The search here runs through 10 crystals of space group P3m1 that contain cobalt, looking for a maximum zone-centre phonon frequency without LO shift of 300 cm⁻¹ within 10 cm⁻¹. Each candidate is calculated in turn with PBE, using VASP. Each candidate comes with a known mean atomic mass, shown in the following table.

```
candidate  mean atomic mass (u)
TiAl2Co                   40.19
AlCoAg                    64.59
MgCo2O3                   31.69
CoCuSbP                   68.80
MgCoO2                    28.81
CoNiPd                    74.68
In3CoCu                   93.39
AlCoCu                    49.82
ZnCo3Si5                  42.51
TiAlCo                    44.59
```

A useful pattern holds for crystals of space group P3m1 that contain cobalt in earlier results: a higher mean atomic mass mostly comes with a lower maximum zone-centre phonon frequency without LO shift. To begin, TiAl2Co is calculated. Its maximum zone-centre phonon frequency without LO shift is 332 cm⁻¹. Above the target, then. Next in line is TiAlCo, chosen for its higher mean atomic mass of 44.59 u, and it gives 303 cm⁻¹. This is the crystal the search was looking for, found after two runs.